Calculations with PBE in VASP show at which share of Zr replaced by Sn the lattice parameter a of Ba2SrZr3O9 (P-3m1) comes to 5.965 Å, within 0.004 Å. We can compute results at 0, 33.3, 66.7 and 100 %, and at no other setting.

We start at 100 %. The result is 5.890 Å. The search started from an extreme setting. That run gave a value that was too low. All remaining settings therefore lie on one side. The next choice was 33.3 %, which gave 5.937 Å. The direction was right, the step too short. A run at 0 % goes further and gives 5.964 Å. This matches the target within the tolerance, so the search ends after three runs.